Among 14 crystals that contain aluminium, we calculate the minimum direct gap of one candidate at a time with HSE06 in Quantum ESPRESSO 7.5, looking for one within 0.300 eV of 4.440 eV. The crystal structures were relaxed beforehand with r2SCAN, a different method from the one used for these values.

Here is the known mean atomic mass for each candidate:

| candidate | structure | mean atomic mass (u) |
|---|---|---|
| LaAlO3 | R-3c | 42.78 |
| AlAgPt2F12 | P-1 | 47.06 |
| LiZrAlPd | F-43m | 57.89 |
| AlPO4 | I-4 | 20.33 |
| LiHfAlPd | F-43m | 79.71 |
| AlCuPt2F12 | P-1 | 44.29 |
| Y3Sc2AlN6 | P2/m | 38.97 |
| Al2SiO5 | C2/c | 20.26 |
| YAlO3 | P3m1 | 32.78 |
| HfAlAu | half-Heusler | 134.15 |
| KHf2AlO6 | P4/mmm | 51.91 |
| LiTiAlPd | F-43m | 47.05 |
| LiAl2AgO4 | P-6m2 | 29.10 |
| Al6MoO12 | R-3 | 23.68 |

Past results for crystals that contain aluminium point the way, since a higher mean atomic mass in these crystals has mostly come with a smaller minimum direct gap.

The search begins with Y3Sc2AlN6, giving 1.226 eV. The value lies below the target. A crystal with a lower mean atomic mass should help, so Al2SiO5 (20.26 u) is next, giving 8.011 eV. On a straight line through the last two results, the target falls at a mean atomic mass of about 30.11 u. So we try LiAl2AgO4, the closest one left at 29.10 u, and get 4.507 eV. This is the crystal we were looking for.